Which of these 14 crystals that contain lithium has a Debye temperature of 536.25 K, within 20.00 K? We calculate the Debye temperature with MACE-MPA-0 in MACE, one candidate at a time. For every candidate we already know the mean atomic mass, as the following table shows.

```
candidate	mean atomic mass (u)
CaLi4N2 (I4_1/amd)	14
Li6MgCl8 (Fm-3m)	23
NaLi3TiSe4 (P-43m)	45
LiCuH2 (P4/mmm)	18
Na7LiSe4 (P-43m)	40
LiMgPdSn (F-43m)	64
Li2GeSnN2O2 (Pc)	33
NaLiNi2O4 (P2/m)	26
Na2Li2TaNb3O12 (R3)	36
CaLi4ZnSn2 (R-3m)	46
Li3LaMn2 (P6/mmm)	45
Li6BiSb (Pmmn)	47
Li3Al2GaO6 (Cm)	20
LiNi3Cu3Ge (Amm2)	56
```

The search is guided by a trend seen in earlier results for crystals that contain lithium, where a higher mean atomic mass mostly goes with a lower Debye temperature.

Our first calculation is for Li2GeSnN2O2, with a result of 454.51 K.

Since we are below the target, we move to a lower mean atomic mass. The candidate is Li6MgCl8 (23 u), and it gives 370.48 K.

With Li6MgCl8, the result moved away from the target although the mean atomic mass pointed the other way. We take this into account and go on. Since we are below the target, we move to a lower mean atomic mass. The candidate is CaLi4N2 (14 u), and it gives 632.68 K.

The linear estimate gives a mean atomic mass of about 17 u. The nearest candidate left is LiCuH2, whose mean atomic mass is 18 u, and its result is 541.71 K.

This crystal meets the target of 536.25 K within the tolerance, so it is the one we were looking for. The search took four runs.